Sought: the strain along [100] under uniaxial stress at which HfI2F2 (Cmmm) has a density of 4.955 g/cm³, within 0.008 g/cm³. Calculated with SevenNet-l3i5+D3(BJ) in SevenNet. The available settings are limited to -0.8, 0, +0.8 and +1.6 %.

Starting at 0 % gives 5.019 g/cm³. The current value is too high. It is known that stretching a crystal usually lowers its density. The next setting is therefore +0.8 %, giving 4.980 g/cm³. A linear estimate through the last two results gives about +1.31 %. Nearest available is +1.6 %: 4.941 g/cm³. No available setting gives 4.955 g/cm³ within the tolerance. It falls between the results for +0.8 % and +1.6 %, and the closer of these is +1.6 %, with 4.941 g/cm³. Linear interpolation suggests about +1.31 %.